Finding the strain along [010] under uniaxial stress that gives Al4Ni3 (C2/m) a chosen transverse strain

We want the strain along [010] under uniaxial stress at which Al4Ni3 (C2/m) has a transverse strain of 0.27 %. A deviation of up to 0.04 % is acceptable. The calculations use LDA in CP2K 2026.2. Only the settings -1, -0.5, +0.5 and +1 % are open to us.

We begin at +1 %. The result is −0.29 %. At this point the value is too low. A known fact helps here: a crystal that is stretched in one direction usually shrinks across it. It points the search toward −0.5 %. The value for −0.5 % is 0.19 %. The last step helped but fell short. Going on to −1 % gives 0.37 %. The target of 0.27 % is bracketed by −1 % and −0.5 %. There is no setting between these two. Neither result is within the tolerance. We report −0.5 % as closest, with 0.19 %. A straight line between the two results hits the target at roughly −0.72 %.

The table lists every run described above, in the order in which it was made.

```
strain (%)  transverse strain (%)
1                           −0.29
−0.5                         0.19
−1                           0.37
```